At what biaxial strain in the (010) plane does the in-plane stress of Cu5AgPt2 (Cmmm) reach 2.04 GPa, within 0.30 GPa? Calculations with SevenNet-l3i5 in SevenNet are used to answer this. The available settings are limited to -1.5, -0.75, +0.75 and +1.5 %.

A first calculation at −1.5 % gives −2.82 GPa. So far the value is too low. The next setting, −0.75 %, is chosen on the side indicated by the fact that more stretching needs more tensile stress, and it gives −1.33 GPa.

The last two runs, joined by a straight line, point to about +0.95 %. At +0.75 %, the nearest available setting, the result is 1.17 GPa. A straight line through the two latest runs meets the target at roughly +1.27 %. The next run is therefore at +1.5 %, the nearest available setting, giving 2.20 GPa. The result lies within the tolerance, so the search stops here.